GeSnSe2 (R-3m): the shear strain between [11-20] and [1-100] that gives the wanted mean nearest-neighbour distance

Calculations with rev-vdW-DF2 in CP2K are used to find the shear strain between [11-20] and [1-100] at which GeSnSe2 (R-3m) has a mean nearest-neighbour distance of 2.896 Å, to within 0.003 Å. Calculations are available for 0, +1.8, +3.6 and +5.4 % only.

A first run at 0 % gives 2.919 Å. Since the value at the extreme setting was already too high, the search is limited to the settings on one side. +3.6 % is tried next and gives 2.887 Å.

From the last two runs, a straight line suggests about +2.6 %. The closest setting available is +1.8 %, which yields 2.903 Å. The results for the neighbouring settings +1.8 % and +3.6 % bracket the target of 2.896 Å, and no setting in between is available. Neither is within the tolerance. +1.8 % is closest, with 2.903 Å. By linear interpolation the target corresponds to about +2.6 %.

The runs are summarised in the following table, in the order in which they were carried out.

```
strain (%)  mean nearest-neighbour distance (Å)
0                                         2.919
3.6                                       2.887
1.8                                       2.903
```